With G0W0@PBE in VASP 6.6.1, the minimum direct gap of 14 crystals that contain fluorine is calculated in turn to find one within 0.400 eV of 11.369 eV. All structures had first been relaxed, using PBEsol.

Known values of mean atomic mass for the candidates:

| candidate | structure | mean atomic mass (u) |
|---|---|---|
| KSrCO3F | P-6m2 | 29 |
| NaLi2F3 | Immm | 16 |
| BaSrF4 | R-3m | 50 |
| CsNbF6 | R-3 | 42 |
| KZnF3 | cubic perovskite | 32 |
| BaCdBiF | P4/nmm | 119 |
| NaAsF6 | Fm-3m | 26 |
| SrHF | half-Heusler | 36 |
| ZrHfN2F2 | P-4m2 | 56 |
| CsCaF3 | cubic perovskite | 46 |
| KHF2 | I4/mcm | 20 |
| BaLiF3 | cubic perovskite | 40 |
| RbF | rock salt | 52 |
| SrZnPF | P4/nmm | 51 |

The choice is guided by earlier results for crystals that contain fluorine: where the mean atomic mass is higher, values of minimum direct gap are mostly lower.

Calculated first, NaLi2F3 gives 11.846 eV. This is more than the target, which points toward a higher mean atomic mass. KHF2, with 20 u, gives 11.248 eV. This is the crystal that was looked for, and the search ends.